This search looks for a crystal with a density of states near the Fermi level of 0.74 states/eV per atom, within 0.01 states/eV per atom, among 10 crystals of space group R-3m that contain molybdenum. Each candidate is calculated separately with PBE as implemented in CP2K 2026.2.

The following table lists the mean atomic mass, already known, for each candidate.

```
candidate  mean atomic mass (u)
VMoC2                     42.73
NaMoO2                    37.73
WMo                      139.90
WMo3                     117.92
WMo4                     113.53
Zr2Rh3Mo                  97.85
NbMo4                     95.34
CuMo                      79.75
Mo2N                      68.64
ReMo                     141.08
```

The selection relies on a trend seen in earlier results for crystals of space group R-3m that contain molybdenum: a higher mean atomic mass mostly accompanies a higher density of states near the Fermi level.

1. For the first candidate, WMo4, the density of states near the Fermi level comes out as 0.83 states/eV per atom.
2. As the result lies above the target, Zr2Rh3Mo is chosen next for its lower mean atomic mass of 97.85 u. It yields 0.88 states/eV per atom.
3. The result for Zr2Rh3Mo moved away from the target, contrary to the rule of thumb, so the mean atomic mass alone does not determine the outcome. The search continues. Since the value exceeds the target, the search moves to a lower mean atomic mass and takes Mo2N (68.64 u). Its result is 0.59 states/eV per atom.
4. A linear estimate from the last two results puts the target near a mean atomic mass of 83.75 u. The nearest remaining candidate is CuMo (79.75 u), which yields 0.74 states/eV per atom.

The value is within the tolerance of the target, so this is the crystal that was looked for, and four runs were needed.